I searched 12 crystals that contain zirconium for a density of states near the Fermi level of 0.121 states/eV per atom within 0.020 states/eV per atom. The density of states near the Fermi level of each candidate was computed individually with rSCAN in GPAW. The structures used here had previously been relaxed with PBEsol. For all candidates the mean atomic mass is known beforehand, as shown here.

```
candidate,mean atomic mass (u)
ZrAgGe (I4/mmm),91
ZrZn2Ga (P4/mmm),73
Zr4AlCd (P-6m2),84
ZrPtGe2 (Pmn2_1),108
ZrTaSi2Ge2 (C2),79
Zr4AlSn (P-6m2),85
BaLu2Zr (P-6m2),145
ZrZn2Al (P4/mmm),62
Zr6TiTe2 (P-62m),94
ZrN (rock salt),53
Zr6FeTe2 (P-62m),95
ZrC (rock salt),52
```

The choice was guided by earlier results for crystals that contain zirconium, in which a higher mean atomic mass mostly came with a higher density of states near the Fermi level.

A first calculation for ZrN gave 0.317 states/eV per atom.

With the result too high, a lower mean atomic mass was called for, and ZrC (52 u) came next, giving 0.134 states/eV per atom.

This crystal is the one that was sought, and the search ended after two runs.